## Finding the share of Pb replaced by Ge that gives Si3PbC4 (P-43m) a target volume per atom

At which share of Pb replaced by Ge does the volume per atom of Si3PbC4 (P-43m) come to 10.81 Å³, within 0.06 Å³? We answer this with calculations using PBEsol in GPAW 26.7.0. Runs are possible only at 0, 33.3, 66.7 and 100 %, and the search therefore stays within this set.

We start at 66.7 % and obtain 11.17 Å³. The result exceeds the target. We test 33.3 % to learn which way the value moves and get 11.56 Å³.

Drawing a straight line through the last two results, we expect the target at about 98 %. The run at 100 %, the nearest setting, yields 10.79 Å³. That meets the tolerance, so no further run is needed.